Among 11 crystals of three elements, a crystal with a mean nearest-neighbour distance within 0.030 Å of 1.913 Å is sought. Each candidate is calculated in turn with LDA, using SIESTA.

The table below gives the known mean atomic mass of every candidate.

```
candidate             mean atomic mass (u)
GaB2Sb3 (P3m1)                        76.1
CaMoO4 (I4_1/a)                       33.3
Cu2BrCl (P-4m2)                       60.6
Ti2NbN3 (I4/mmm)                      38.4
HgPbS2 (R-3m)                        118.0
InB3N4 (P-6m2)                        25.4
Cd4As2S (P3m1)                        90.2
VFeSb (half-Heusler)                  76.2
ScAlN2 (R-3m)                         25.0
Si3Sn3P8 (Pm)                         49.2
Al2CoIr (Heusler)                     76.3
```

Since earlier results for crystals of three elements mostly pair a higher mean atomic mass with a larger mean nearest-neighbour distance, the candidates are chosen accordingly.

Starting with InB3N4, the result is 1.695 Å.

The value is too low, so we turn to Si3Sn3P8, whose mean atomic mass is higher at 49.2 u. Its result is 2.323 Å.

A straight line through the last two results puts the target at a mean atomic mass of about 33.7 u. Of the remaining candidates, CaMoO4 comes nearest (33.3 u) and gives 1.881 Å.

From a straight line through the two latest results, the target corresponds to a mean atomic mass of roughly 34.5 u. Among the remaining crystals, Ti2NbN3 (38.4 u) is closest. Its result is 2.084 Å.

After four runs, the search was closed without finding the sought crystal. The results indicate that a match requires mean atomic mass from 33.3 u to 38.4 u. None of the candidates not yet computed lies within these bounds. The best result was 1.881 Å, obtained for CaMoO4.